The question is which of 11 tin-doped crystals has a substitution energy of 4.171 eV, within 0.200 eV. The substitution energy is calculated for one candidate at a time with r2SCAN+rVV10 in the unnamed code.

Listed below is the change in volume per atom of every candidate, as obtained in earlier calculations.

| candidate | crystal structure | defect | change in volume (%) |
|---|---|---|---|
| InSe | P6_3/mmc | Sn-doped, cell of 32 atoms | 0.7 |
| Ge2Sb4Te7Se | Cm | Sn-doped, cell of 28 atoms | -0.7 |
| Ge3Sb2Se6 | R3m | Sn-doped, cell of 33 atoms | -0.2 |
| ScGeSbTe4 | R3m | Sn-doped, cell of 28 atoms | -0.2 |
| GeBiSb3Se7 | P3m1 | Sn-doped, cell of 48 atoms | -0.5 |
| BiSbTe2Se | P1 | Sn-doped, cell of 30 atoms | -1.2 |
| HgTe | zinc blende | Sn-doped, cell of 32 atoms | 1.8 |
| ScAl2In3N6 | P31m | Sn-doped, cell of 36 atoms | 0.5 |
| Bi4Sb2Te9 | C2/m | Sn-doped, cell of 30 atoms | -0.6 |
| ZnSe | wurtzite | Sn-doped, cell of 36 atoms | 1.5 |
| Al2Ga4PN5 | P3m1 | Sn-doped, cell of 48 atoms | 2.2 |

In earlier results for tin-doped crystals, the substitution energy is mostly higher where the change in volume per atom is larger. This is used to choose the next candidate. Starting with Sn-doped BiSbTe2Se, the calculation gives 0.239 eV. With the result too low, Sn-doped ZnSe is chosen for its larger change in volume per atom of 1.5 %. It yields 4.090 eV. With this result, the crystal sought has been found.